## Finding the strain along [001] under uniaxial stress at which TiSiGe (F222) reaches a target mean nearest-neighbour distance

We sought the strain along [001] under uniaxial stress at which the mean nearest-neighbour distance of TiSiGe (F222) reaches 2.6228 Å, within 0.0050 Å, using PBE calculations in VASP. Within this study, runs can be made at -3, -1.5, 0, +1.5 and +3 % and at no other setting.

Starting from 0 %, we obtain 2.5961 Å. At this stage the result was too low. It is known that stretching a crystal usually moves its atoms apart, so +1.5 % was chosen next, giving 2.6195 Å. The result agrees with the target of 2.6228 Å within the tolerance, so the search stopped here.